### Screening crystals of space group P4/mmm that contain oxygen by maximum atomic spin moment

Which of 8 crystals of space group P4/mmm that contain oxygen has a maximum atomic spin moment of 2.428 μB, within 0.050 μB? I calculate the maximum atomic spin moment with LDA in Quantum ESPRESSO, one candidate at a time.

I list below the density of states near the Fermi level of each candidate, as known from earlier calculations.

```json
[
  {"candidate": "Sr2MnMoO6", "DOS within 0.2 eV of the Fermi level (states/eV per atom)": 0.264},
  {"candidate": "Ba2TaFeO6", "DOS within 0.2 eV of the Fermi level (states/eV per atom)": 0.259},
  {"candidate": "SrZrFe2O6", "DOS within 0.2 eV of the Fermi level (states/eV per atom)": 0.538},
  {"candidate": "SrHfFe2O6", "DOS within 0.2 eV of the Fermi level (states/eV per atom)": 0.528},
  {"candidate": "SrFeO2", "DOS within 0.2 eV of the Fermi level (states/eV per atom)": 0.445},
  {"candidate": "SrFeSO2", "DOS within 0.2 eV of the Fermi level (states/eV per atom)": 0.337},
  {"candidate": "La2ScFeO6", "DOS within 0.2 eV of the Fermi level (states/eV per atom)": 0.368},
  {"candidate": "TiMnPb2O6", "DOS within 0.2 eV of the Fermi level (states/eV per atom)": 0.155}
]
```

For crystals of space group P4/mmm that contain oxygen, a higher density of states near the Fermi level has mostly gone with a smaller maximum atomic spin moment in earlier results, and this guided my choice.

Starting with SrHfFe2O6, I obtain a maximum atomic spin moment of 1.311 μB. That is too low, so I take a crystal with a lower density of states near the Fermi level next: Sr2MnMoO6, with 0.264 states/eV per atom. It gives 2.425 μB. This crystal meets the target of 2.428 μB, which ends the search.